Finding the share of O replaced by N that gives ZrHfO4 (P-4m2) a chosen maximum gap near the Fermi level

I tried to determine the share of O replaced by N at which ZrHfO4 (P-4m2) reaches a maximum gap near the Fermi level of 4.2 eV, allowing a deviation of 0.1 eV. All runs were done with LDA in the unnamed code. I could only run the calculations at 0, 3.12, 6.25 and 12.5 %.

I started at 6.25 % and got 3.0 eV. Since the result was too low and a single run did not show the direction, I ran a second calculation at 0 %, which gave 4.2 eV. Because this result is within the tolerance of the target, I did not need any further runs.